At what shear strain ε_xz does the energy above the undeformed crystal of WS2 (P6_3/mmc) reach 2.7 meV/atom, within 0.1 meV/atom? Calculations with PBEsol in the unnamed code answer this. The available settings are +0.33, +0.67, +1, +1.33, +1.67 and +2 %. No others can be computed.

The first run, at +0.67 %, gives 0.3 meV/atom. So far the result is too low. We know that the energy rises as the crystal is deformed further. That points to +1.33 %, which gives 1.2 meV/atom.

The last step went the right way, but not far enough. We go further, to +2 %, and get 2.7 meV/atom. This meets the target, 2.7 meV/atom, within the tolerance. The search took three runs.